Selecting among crystals of space group R3 by density

The aim here is to find which of 10 crystals of space group R3 has a density of 9.51 g/cm³ within 0.30 g/cm³, calculating the density with PET-MAD-S 1.6 in UPET 0.3.1 for one candidate at a time.

Each candidate's mean atomic mass, available before the search, appears in the table below.

| candidate | mean atomic mass (u) |
|---|---|
| AlGa2InSe6 | 75.5 |
| Au4SnSb | 171.4 |
| Ga3Pd4Si | 82.9 |
| AlGa2InS6 | 47.4 |
| LuGa2InO6 | 52.5 |
| AlGa3O6 | 33.2 |
| PtBiSb | 175.3 |
| Hf3Ge3N8 | 61.8 |
| AlGa2InO6 | 37.7 |
| Li2TaVO6 | 34.2 |

For crystals of space group R3, previous results indicate that the density is mostly higher when the mean atomic mass is higher, and the search made use of this. Starting with LuGa2InO6, the calculation yields 7.71 g/cm³. The value is too low, which points to a crystal with a higher mean atomic mass, and Ga3Pd4Si, whose mean atomic mass is 82.9 u, yields 9.49 g/cm³. The value is close enough to 9.51 g/cm³ to identify this crystal as the one sought, after two runs.